For Zr2Hf3S10 (C2/m), the strain along [010] under uniaxial stress was sought at which the band gap equalled 0.74 eV to within 0.01 eV. All runs used PBE+D3(BJ) in GPAW. Runs were restricted to -1, 0, +1 and +2 %.

A first calculation at +2 % returned 0.77 eV. The search started from an end setting, where the value was found to be too high. This left settings on one side only. +1 % followed and yielded 0.76 eV. A straight line through the last two runs reached the target at about -1.0 %. The nearest available setting was -1 %, which gave 0.69 eV. By linear estimate from the two latest runs, the target lay near +0.4 %. The next run used 0 % and gave 0.74 eV. This was within the tolerance, and the search ended after four runs.